Finding the thickness of a film with (110) faces that gives GaAs (zinc blende) a chosen ionisation energy

This section finds the thickness of a film with (110) faces at which the ionisation energy of GaAs (zinc blende) comes to 5.111 eV, within 0.006 eV, using calculations with MS2 in GPAW. The crystal structures had been relaxed with PBE before these calculations. Calculations are available only at 4.1, 8.2, 12.2 and 16.3 Å.

At 12.2 Å, the first calculation gives 5.125 eV. That is too high. To find out which way the value moves, a second run is made at 8.2 Å, and it gives 5.174 eV. Going the other way, the next run is at 16.3 Å, which gives 5.109 eV. That is close enough to the target of 5.111 eV, and the search stops here.